This entry records the search for a crystal, among 9 bromine-doped crystals that contain selenium, with a substitution energy of -0.315 eV, within 0.070 eV. The substitution energy is calculated with PBE in VASP 6.6.1, one candidate at a time. Previous calculations give the following values of the distance to the site's neighbours for the candidates.

```
candidate	crystal structure	defect	mean distance to neighbours (Å)
Mg4Te2SeS	Pm	Br-doped, cell of 32 atoms	2.92
KNbSe2	P6_3/mmc	Br-doped, −2% biaxial strain in the (0001) plane, cell of 32 atoms	2.74
Al2SeS	–	Br-doped, sheet, cell of 36 atoms	2.63
SbAsTe2Se	C2	Br-doped, cell of 30 atoms	3.26
Mg2TeSe	P-4m2	Br-doped, cell of 32 atoms	2.82
Cd4Se3S	P-43m	Br-doped, cell of 32 atoms	2.96
Sb4Te3Se3	P-1	Br-doped, cell of 30 atoms	3.10
BaSeS	Cc	Br-doped, cell of 24 atoms	2.95
Zn3Se2S	P3m1	Br-doped, cell of 24 atoms	2.71
```

Among bromine-doped crystals that contain selenium, earlier results indicate that a larger distance to the site's neighbours mostly goes with a lower substitution energy. The choice of candidates follows this trend. Br-doped Cd4Se3S is taken as the starting candidate, and its substitution energy is found to be 0.273 eV. With the value too high, Br-doped Sb4Te3Se3 is chosen next for its larger distance to the site's neighbours of 3.10 Å. The calculation returns -0.208 eV. Too high, so Br-doped SbAsTe2Se is tried next, with a larger distance to the site's neighbours of 3.26 Å. Its result is -0.282 eV. With this result inside the tolerance, the crystal sought has been found after three runs.